Among 11 crystals that contain aluminium, one with a maximum zone-centre phonon frequency without LO shift of 823 cm⁻¹, within 30 cm⁻¹, is sought. Calculations use PET-MAD-S 1.6 in UPET, for one candidate at a time.

Earlier calculations provide the mean nearest-neighbour distance for each candidate, as listed in the table.

| candidate | mean nearest-neighbour distance (Å) |
|---|---|
| LiAlPF (P6_3mc) | 2.072 |
| AlGa2InSb4 (R3m) | 2.680 |
| AlIn2B5N8 (P3m1) | 1.641 |
| YAl2Ga3N6 (P3m1) | 1.947 |
| Sc2Al2BN5 (R3m) | 1.832 |
| AlIn2AsP2 (P-3m1) | 2.669 |
| Al2CuRh (C2/m) | 2.556 |
| YAl2InN4 (Cmmm) | 2.223 |
| Al2Ga2SbAs3 (Amm2) | 2.486 |
| Al2GaIn2P5 (Cm) | 2.401 |
| Al7As6P (R3) | 2.431 |

For crystals that contain aluminium, a larger mean nearest-neighbour distance mostly goes with a lower maximum zone-centre phonon frequency without LO shift. The search uses this trend to pick candidates.

1. For AlIn2B5N8, the first candidate, the maximum zone-centre phonon frequency without LO shift is 1221 cm⁻¹.
2. This is too high. So a crystal with a larger mean nearest-neighbour distance is next: LiAlPF, with a mean nearest-neighbour distance of 2.072 Å. It gives 722 cm⁻¹.
3. A linear estimate from the last two results points to a mean nearest-neighbour distance near 1.985 Å. The closest remaining candidate is YAl2Ga3N6 (1.947 Å). Its result is 840 cm⁻¹.

The crystal matches the target within the tolerance. The search ends.